The question is which of 10 crystals that contain tantalum has a transverse speed of sound of 4.17 km/s, within 0.08 km/s. The transverse speed of sound is calculated for one candidate at a time with PET-OMat-S in UPET 0.3.1.

From earlier calculations, the volume per atom of the candidates is as follows.

<table>
<tr><th>candidate</th><th>volume per atom (Å³)</th></tr>
<tr><td>TiTa5C6 (P-3m1)</td><td>11.07</td></tr>
<tr><td>TaMoCN (Pmm2)</td><td>10.72</td></tr>
<tr><td>TaSeN (P4/nmm)</td><td>14.17</td></tr>
<tr><td>MgTaPt2 (P4/mmm)</td><td>16.17</td></tr>
<tr><td>TaV2W (Heusler)</td><td>15.24</td></tr>
<tr><td>TiTaV2C4 (C2/m)</td><td>9.88</td></tr>
<tr><td>TaMoN2 (P-6)</td><td>11.17</td></tr>
<tr><td>Ta2W3Mo (Cmm2)</td><td>16.73</td></tr>
<tr><td>Ta3VB4 (Pm)</td><td>10.88</td></tr>
<tr><td>TaNbCo12Mo2 (P-6m2)</td><td>11.74</td></tr>
</table>

The selection relies on a trend found earlier for crystals that contain tantalum: a larger volume per atom mostly accompanies a lower transverse speed of sound.

The first calculation, for TaMoN2, yields a transverse speed of sound of 3.29 km/s. The result falls short of the target. The next candidate is therefore TiTaV2C4, whose volume per atom is smaller at 9.88 Å³. Its result is 4.71 km/s. A linear estimate from the last two results puts the target near a volume per atom of 10.37 Å³. The closest remaining candidate is TaMoCN, with 10.72 Å³, which yields 4.39 km/s. By a linear estimate, the target corresponds to a volume per atom of about 11.30 Å³. The candidate nearest to this, TiTa5C6 at 11.07 Å³, yields 3.75 km/s. The value lies below the target. Choosing a smaller volume per atom, the next candidate is Ta3VB4 at 10.88 Å³, giving 4.16 km/s. Since this crystal matches the target of 4.17 km/s, the search concludes with it.